The task is to find the biaxial strain in the (0001) plane at which WSe2 (P6_3/mmc) has a minimum direct gap of 1.559 eV, to within 0.010 eV. Calculations with r2SCAN, run in GPAW, are used for this. The structures were not relaxed with the method used here but were obtained earlier with PBE+D3(BJ). For this question, the available settings are -0.5, 0, +0.5 and +1 % only.

A first calculation at 0 % gives 1.688 eV.

The target is lower than this. A second run, at +1 %, is needed to see in which direction to proceed, and it gives 1.560 eV. The result lies within the tolerance of the target value, and the search stops after two runs.